# The Fermi velocity of AlGa (C2/m) as a function of the biaxial strain in the (001) plane

The question is this. At which biaxial strain in the (001) plane does the Fermi velocity of AlGa (C2/m) reach 13.05 ×10⁵ m/s, within 0.01 ×10⁵ m/s? Calculations with PBEsol in GPAW will answer it. The choice of setting is limited. A run can be made at 0, +1, +2 and +3 % only.

The first setting is +2 %. It gives 13.08 ×10⁵ m/s. The value is above the target. The direction to move is not yet known, so we try +1 %. The result is 13.05 ×10⁵ m/s. That value falls within the tolerance, and the search stops here.